This search concerns SiO2 (P3_121) and its band gap. The target is 6.28 eV, with a tolerance of 0.01 eV. The setting to vary is the biaxial strain in the (0001) plane, and the runs use PBE+D3 in CP2K. Calculations are available only at 0, +1.2, +2.4 and +3.6 %.

The first setting tried is +1.2 %. The calculation gives 6.23 eV. The first value lies below the target. One run cannot tell which way to move. A second run at +3.6 % gives 6.12 eV. Drawing a straight line through the last two results gives about +0.1 % for the target. The nearest setting available is 0 %. It yields 6.28 eV. This value is close enough to 6.28 eV. The search ends after three runs.